Task: among 8 crystals that contain manganese, find one with a net spin moment per atom of 0.385 μB ± 0.030 μB. Each candidate is calculated separately with PBE in SIESTA.

Table: density of states near the Fermi level of each candidate, from earlier calculations.

```
candidate     structure  DOS within 0.2 eV of the Fermi level (states/eV per atom)
Mn2Pt3Ir3B2        P4mm                                                      0.484
MnNi4Ag3         I4/mmm                                                      1.022
Mn3Ge        Cu3Au type                                                      1.231
MnFeNi3Pd3         P4mm                                                      0.686
Mn3Ni3Ge2          R-3m                                                      0.862
MnCrAs2           P-3m1                                                      0.590
TaMnP2            P-3m1                                                      0.505
Ba2MnCrO6         P-3m1                                                      0.458
```

Among crystals that contain manganese, a higher density of states near the Fermi level has mostly gone with a larger net spin moment per atom in earlier results, and the search uses this.

MnCrAs2 comes first and gives 1.387 μB.

Above the target. Next is Mn2Pt3Ir3B2, whose density of states near the Fermi level is lower at 0.484 states/eV per atom, with a result of 0.979 μB.

Too high, so next comes a crystal with a lower density of states near the Fermi level: Ba2MnCrO6, at 0.458 states/eV per atom. It gives 0.373 μB.

It meets the target 0.385 μB, and the search ends with this crystal.